## How the maximum zone-centre phonon frequency without LO shift of HfTiCN (P4/mmm) responds to biaxial strain in the (001) plane

At which biaxial strain in the (001) plane does HfTiCN (P4/mmm) have a maximum zone-centre phonon frequency without LO shift of 627.25 cm⁻¹, to within 2.00 cm⁻¹? We address this with PBE calculations in CP2K. Only the settings -2, -1, 0, +1 and +2 % were available for the runs.

A first calculation at -1 % returns 603.75 cm⁻¹.
The value falls short of the target. A second run at -2 % is needed to find the direction. It yields 596.44 cm⁻¹.
A linear estimate from the last two points puts the target near +2.2 %. We run at +2 %, the closest setting available. The result is 627.63 cm⁻¹.
The result falls within the tolerance. In total, the search took three runs.

The table below lists all runs described above, in the order in which they were made.

```
strain (%)  max. phonon at Γ, no LO shift (cm⁻¹)
-1                                        603.75
-2                                        596.44
2                                         627.63
```